Searching crystals of space group Pm for a wanted density

To find which of 13 crystals of space group Pm has a density of 7.8 g/cm³, within 0.3 g/cm³, we run PET-MAD-S 1.6 calculations in UPET 0.3.1 on one candidate at a time.

The mean atomic mass of every candidate is already known:

\begin{tabular}{lr}
\hline
candidate & mean atomic mass (u) \\
\hline
Si7Sn & 39.41 \\
AlGaIn2P4 & 56.28 \\
Zr2Ta2Si3Ge & 87.65 \\
GaInSbAs & 95.31 \\
Ta2W2Si5Ge3 & 90.66 \\
Ni3PtSi4 & 60.44 \\
Si5GeSn2C4 & 41.54 \\
ZrHf6TiC2N6 & 82.38 \\
SiGe18Pb & 77.13 \\
Al2GaInSb4 & 90.69 \\
Si3GeSn2N8 & 36.17 \\
AlInSbAs & 84.62 \\
Ge3Sn3N8 & 49.01 \\
\hline
\end{tabular}

Earlier results for crystals of space group Pm show that those with a higher mean atomic mass mostly have a higher density. We use this to guide the choice. First comes Si3GeSn2N8: 4.8 g/cm³. The result is below the target, so we move to a higher mean atomic mass. The crystal Ni3PtSi4, at 60.44 u, gives 7.9 g/cm³. That is close enough to the target of 7.8 g/cm³, so this crystal is the answer.